Goal: find which of 12 crystals that contain niobium has a mean nearest-neighbour distance of 2.77 Å, within 0.03 Å. Candidates are calculated one at a time with PBE in VASP. The candidates and their known mean atomic masses are listed below.

```
candidate   structure  mean atomic mass (u)
Ba2LaNbSe6       C2/m                    98
Ba2ScNbO6       Fm-3m                    51
K2TaNbSe6        Pmm2                    83
Ta2Nb4C3N3         Pc                    68
Hf3Nb5C8         Amm2                    69
Li2NbFe3O8       R-3m                    29
LiNbN2           R-3m                    32
NbSi4C5          P3m1                    27
HfTi2NbO8        C222                    41
TiTaNbCo9        P4mm                    71
NbAlC2         P6_3mc                    36
Nb2WCN2            Cm                    68
```

Among crystals that contain niobium, a higher mean atomic mass has mostly gone with a larger mean nearest-neighbour distance in earlier results, and the choice follows this.

The first calculation, for Ba2ScNbO6, gives 2.21 Å.

Below target. The next candidate, K2TaNbSe6, has a higher mean atomic mass of 83 u and gives 2.66 Å.

A linear estimate from the last two results places the target near a mean atomic mass of 91 u. The closest remaining candidate is Ba2LaNbSe6, at 98 u, which gives 2.77 Å.

This crystal fits the target within tolerance, so the search stops here.